The aim here is to find the biaxial strain in the (0001) plane at which NbWTe2Se2 (P3m1) has a density of 7.876 g/cm³, within 0.040 g/cm³. The calculations use rev-vdW-DF2 in VASP 6.6.1. Keep in mind that results exist only at -3, -1.5, 0, +1.5 and +3 %.

Starting at 0 %, we get 8.056 g/cm³. So far the result is too high. We know that stretching a crystal usually lowers its density, so the search moves to +3 %. That run gives 7.706 g/cm³. The last two points, joined by a straight line, hit the target at about +1.5 %. At +1.5 %, the nearest setting on offer, the result is 7.884 g/cm³. This lands within the tolerance around the target of 7.876 g/cm³, so no further runs are needed.

To keep track, the runs above are listed again in the table, in the same order in which they were made.

```
strain (%)  density (g/cm³)
0                     8.056
3                     7.706
1.5                   7.884
```